Choosing the isotropic strain that gives Ca (fcc) a target volume per atom

The isotropic strain is varied until the volume per atom of Ca (fcc) lies within 0.20 Å³ of 40.62 Å³. The volume per atom is obtained with PBEsol in the unnamed plane-wave code. Only the settings -1, -0.5, 0 and +2 % are available for calculation.

The search starts at +2 %, which gives 43.08 Å³.

The last result was too high. The relevant physical fact is that a stretched lattice has more volume per atom. Accordingly, 0 % was chosen next. This run gave 40.60 Å³.

This result matches the target of 40.62 Å³ within the tolerance. The search ends here, after two runs.